### Dependence of the Fermi velocity of TaC (rock salt) on biaxial strain in the (001) plane

This section finds the biaxial strain in the (001) plane giving TaC (rock salt) a Fermi velocity of 9.67 ×10⁵ m/s, within 0.02 ×10⁵ m/s, using PBEsol calculations in VASP. The permitted settings are -1.6, -0.8, 0, +0.8 and +1.6 %. No other values can be requested.

Run 1: −0.8 %, result 9.87 ×10⁵ m/s. This is too high. A single run does not show which direction lowers the value, so a second run is made at 0 %. It gives 9.79 ×10⁵ m/s.

The previous step was too small. Going further, to +0.8 %, gives 9.66 ×10⁵ m/s. This is within the tolerance, and the search ends. The interpolated setting for exactly 9.67 ×10⁵ m/s is about +0.738 %.